Screening crystals that contain lead by band gap: a guide for beginners

Our question is which of 12 crystals that contain lead has a band gap of 3.66 eV, allowing a tolerance of 0.10 eV. We calculate the band gap with PBE0@PBE in GPAW, one candidate after another. The geometry of each crystal was taken from a previous relaxation, which used r2SCAN as its method.

The table below gives the mean atomic mass of each candidate, a value we already know before the search begins.

```
candidate,structure,mean atomic mass (u)
Ba2SrSn4PbO12,I4/mmm,61.82
SnPbO3,cubic perovskite,74.78
SrZr2PbO6,P4/mmm,57.33
SnPbBiSbCl2O4,Cm,79.15
Pb2TeS,Cm,143.51
BaZr2PbO6,Cm,62.30
Pb2TeO5,C2/m,77.75
BaSn2PbO6,P4/mmm,67.79
PbBrCl,P4/nmm,107.52
PbSb2O6,P-31m,60.75
ZnPbSeS,Pmm2,95.90
Pb4Te2SeS,Pmm2,149.38
```

To choose among the candidates, we rely on earlier results for crystals that contain lead. In those, a higher mean atomic mass has mostly been accompanied by a smaller band gap. For SnPbBiSbCl2O4, the first candidate, the result is 3.24 eV. The result is too low. Following our rule, we turn to BaSn2PbO6, which has a lower mean atomic mass of 67.79 u, and obtain 3.57 eV. That is close enough to 3.66 eV, which makes this crystal the one we wanted. We needed two runs to find it.